Selecting from crystals of space group P6_3/mmc that contain oxygen for a required band gap

This section describes a search over 8 crystals of space group P6_3/mmc that contain oxygen. The target is a band gap of 0.93 eV, with a tolerance of 0.07 eV, and each band gap is computed with AM05 in SIESTA, one candidate at a time.

We start from the known mean atomic mass of each candidate, listed here.

```json
[
  {"candidate": "AlCuO2", "mean atomic mass (u)": 31},
  {"candidate": "GaCuO2", "mean atomic mass (u)": 41},
  {"candidate": "YCuO2", "mean atomic mass (u)": 46},
  {"candidate": "InCuO2", "mean atomic mass (u)": 53},
  {"candidate": "ScAgO2", "mean atomic mass (u)": 46},
  {"candidate": "ScAuO2", "mean atomic mass (u)": 68},
  {"candidate": "MgO", "mean atomic mass (u)": 20},
  {"candidate": "CuScO2", "mean atomic mass (u)": 35}
]
```

In crystals of space group P6_3/mmc that contain oxygen, as earlier results show, the band gap mostly decreases as the mean atomic mass becomes higher. This served as our guide in the search.

First we calculate InCuO2 and obtain 0.27 eV.

The result is below the target. We therefore pick GaCuO2, whose mean atomic mass is lower at 41 u, and obtain 0.91 eV.

This is the crystal we were looking for, so the search ends here.